**Solution: choosing the biaxial strain in the (001) plane that gives CaSn3 (Cu3Au type) its wanted in-plane stress**

Problem: at which biaxial strain in the (001) plane does the in-plane stress of CaSn3 (Cu3Au type) reach -1.4 GPa, within 0.1 GPa? Calculations with r2SCAN in VASP answer this. Results can be obtained for -1.5, -0.75, +0.75 and +1.5 %, and for no other settings.

The first run, at -0.75 %, gives -0.7 GPa. The value so far is too high. Since more stretching needs more tensile stress, the next setting is -1.5 %, which gives -1.4 GPa. Since this lies within the tolerance of the target value, no further runs are needed.